### Tuning the volume per atom of ZrTaSi4 (F222) by varying the strain along [001] under uniaxial stress

At which strain along [001] under uniaxial stress does the volume per atom of ZrTaSi4 (F222) come to 15.36 Å³, within 0.01 Å³? This is found out here by a series of calculations with PBEsol, carried out in GPAW. The choice of settings is limited, since a run can be set up only at 0, +1, +2 and +3 %.

First, the calculation is run at 0 %, giving 15.18 Å³. So far the result is too low. It is known that stretching a crystal usually gives it more volume. Accordingly, +2 % is tried next, and 15.36 Å³ is obtained. At +2 %, 15.36 Å³ is obtained, which is close enough to 15.36 Å³. In total, two runs were needed.